The question was at which strain along [100] under uniaxial stress the volume per atom of MgCu2SiSe4 (Pmn2_1) reaches 22.251 Å³, to within 0.020 Å³. I've tried to answer it with PET-OMat-S calculations in UPET 0.3.1. Bear in mind that the only settings available for runs are -4.5, -3, -1.5 and 0 %.

I started at 0 %, which gave 22.502 Å³. So far the value had come out too high. As stretching a crystal usually gives it more volume, the sensible next step was -1.5 %, and that run gave 22.376 Å³.

Drawing a straight line through the last two results gives about -3.0 % for the target. The closest setting I could use was -3 %, and there the result was 22.247 Å³. That falls within the tolerance, so no further runs were needed.

All the runs are set out below in chronological order.

\begin{tabular}{lr}
\hline
strain (\%) & volume per atom (Å³) \\
\hline
0 & 22.502 \\
-1.5 & 22.376 \\
-3 & 22.247 \\
\hline
\end{tabular}